### Finding the strain along [001] under uniaxial stress that gives Mg4Zn3O7 (Cm) the wanted density

We want the strain along [001] under uniaxial stress at which Mg4Zn3O7 (Cm) has a density of 5.07 g/cm³, within 0.01 g/cm³. The calculations for this are done with rigid-ion Morse in LAMMPS. For this question, the runs are limited to -3, -1.5, 0, +1.5 and +3 %. Other settings cannot be computed here.

For a start, we try 0 %, which gives 5.16 g/cm³. The value so far is too high. Since stretching a crystal usually lowers its density, the next run uses +3 %, and it gives 5.07 g/cm³. The run at +3 % gives 5.07 g/cm³, which meets the target. We can stop here, after two runs.